Which of the crystals that contain arsenic has the minimum direct gap we want

Here we have 11 crystals that contain arsenic, and we want the one whose minimum direct gap is 1.9 eV, give or take 0.1 eV. The minimum direct gap of each candidate gets calculated with r2SCAN+D4 in VASP, one after the other. These calculations start from structures relaxed earlier with another method, namely r2SCAN. Here is the mean atomic mass of each candidate, which is already known:

| candidate | mean atomic mass (u) |
|---|---|
| GaAs (wurtzite) | 72.32 |
| Al2SbAs (R3m) | 62.66 |
| AlGa4As4P (Imm2) | 63.65 |
| Ga2In3As5 (C2) | 85.85 |
| Al5As3P2 (I-4m2) | 42.16 |
| GaB2As3 (P3m1) | 52.68 |
| Al3SbAs2 (Cm) | 58.76 |
| Ga3SbAs2 (Cm) | 80.13 |
| Ga3Sb2As (I-4m2) | 87.94 |
| Ga4AsP3 (P3m1) | 55.84 |
| Ga4SbAsP2 (Amm2) | 67.19 |

Here is what guides the choice: among crystals that contain arsenic, a higher mean atomic mass mostly goes with a smaller minimum direct gap, going by earlier results. The search opens with AlGa4As4P, with a minimum direct gap of 1.4 eV. This undershoots. The search turns to GaB2As3, whose mean atomic mass is lower at 52.68 u. The result is 0.8 eV. So GaB2As3 is a step the wrong way, which tells us there's more to this than the mean atomic mass. With the result too low, the next choice is Al5As3P2, which has a lower mean atomic mass (42.16 u). The calculation gives 1.9 eV. So this is the crystal we were looking for.